The aim is to find, by calculation with PET-OMAD-S in UPET 0.3.1, the thickness of a film with (010) faces for which the mean nearest-neighbour distance of HfTiGe2 (P2_1/m) equals 2.5772 Å within 0.0005 Å. Calculations are available at 5.7, 7.6, 9.5 and 11.4 Å and at no other settings.

A first calculation is made at 9.5 Å and returns 2.5837 Å.
Because one result cannot indicate the direction, and this one lies above the target, a second point at 5.7 Å is calculated. It comes out at 2.5772 Å.
Since this falls within the tolerance, the search is complete.